In this example we ask which of 14 point defects in crystals that contain gallium has a defect formation energy of 1.2 eV, within 0.1 eV. The defect formation energy is calculated for one candidate at a time, using LDA in GPAW 26.7.0.

Before we begin, it is helpful to see the maximum shift of a host atom of each candidate. The values in the table come from earlier calculations.

```
candidate    crystal structure                                             defect  max. shift of a host atom (Å)
Ga3Ru                 P4_2/mnm         Ga vacancy (2-fold site), cell of 31 atoms                           0.12
GaCu2BSe4                  I-4                       Ga vacancy, cell of 31 atoms                           0.17
Al4Ga2As3P3                 Pm  Ga-on-Al antisite (site 1 of 4), cell of 24 atoms                           0.01
Ga3InAs4                 P-4m2         Ga vacancy (site 2 of 2), cell of 31 atoms                           0.30
Nb2GaC                P6_3/mmc                   H interstitial, cell of 33 atoms                           0.09
Ga5In3As8                 Amm2         Ga vacancy (site 1 of 3), cell of 31 atoms                           0.41
GaP                       R-3m                 Ga-on-P antisite, cell of 28 atoms                           0.09
GaAlP2                      Cm  Al-on-Ga antisite (site 2 of 2), cell of 32 atoms                           0.01
AlGa2InS6                   R3  In-on-Ga antisite (site 1 of 2), cell of 30 atoms                           0.13
YTi2Ga4                 I4/mmm                Ti-on-Ga antisite, cell of 28 atoms                           0.15
AlGaInAs3                 Pmm2         In vacancy (site 1 of 2), cell of 23 atoms                           0.37
AlGa4As5                    Cm  Ga-on-As antisite (site 1 of 5), cell of 30 atoms                           0.04
GaInAs2                  P-4m2                       Ga vacancy, cell of 31 atoms                           0.32
Al2Ga4As3P3               P3m1   P-on-As antisite (site 3 of 3), cell of 36 atoms                           0.07
```

For point defects in crystals that contain gallium, earlier results suggest a simple rule: where the maximum shift of a host atom is larger, the defect formation energy is mostly higher as well. We let this rule guide the search.

1. To begin with, we calculate the Ga vacancy in Ga5In3As8 and find a defect formation energy of 3.0 eV.
2. The result exceeds the target. Following the rule of thumb, we move to a smaller maximum shift of a host atom and calculate the Ga vacancy in Ga3InAs4, whose maximum shift of a host atom is 0.30 Å. The result is 3.2 eV.
3. This is a step in the wrong direction, although the rule of thumb suggested otherwise. The maximum shift of a host atom is clearly not all that counts, as the case of the Ga vacancy in Ga3InAs4 shows. We are above the target, so we look for a smaller maximum shift of a host atom. The choice falls on the H interstitial in Nb2GaC, with 0.09 Å, which gives 0.0 eV.
4. The last two results define a straight line, which reaches the target at a maximum shift of a host atom of approximately 0.17 Å. The remaining candidate nearest to this is the Ga vacancy in GaCu2BSe4, with 0.17 Å, and it gives 2.2 eV.
5. If we draw a straight line through the last two results, we expect the target near a maximum shift of a host atom of 0.13 Å. The closest remaining crystal is the In-on-Ga antisite in AlGa2InS6 (0.13 Å), which yields 0.2 eV.
6. A linear estimate from the last two results suggests a maximum shift of a host atom of roughly 0.15 Å. Among those left, the Ti-on-Ga antisite in YTi2Ga4 is the nearest, at 0.15 Å. Its result is 1.2 eV.

Since the value lies within the tolerance, this is the crystal we set out to find. In total the search required six runs.